PW91 calculations in SIESTA are used to find the pressure at which Ba2SrTi3O9 (Cmmm) has a mean nearest-neighbour distance of 2.127 Å, to within 0.003 Å. Runs are limited to 0, 5, 10 and 20 GPa.

Starting at 0 GPa, the result is 2.156 Å. The value so far is too high. Since pressure usually brings the atoms closer together, the next setting is 5 GPa, which gives 2.136 Å. Still short of the target. Going further, to 10 GPa, gives 2.119 Å. No setting meets the tolerance. The target of 2.127 Å lies between the results for 5 GPa and 10 GPa, two neighbouring settings, but neither is close enough. The closer one is 10 GPa, at 2.119 Å. A straight line between the two results reaches 2.127 Å at about 7.6 GPa.

Runs, in the order made:

```
pressure (GPa)  mean nearest-neighbour distance (Å)
0                                             2.156
5                                             2.136
10                                            2.119
```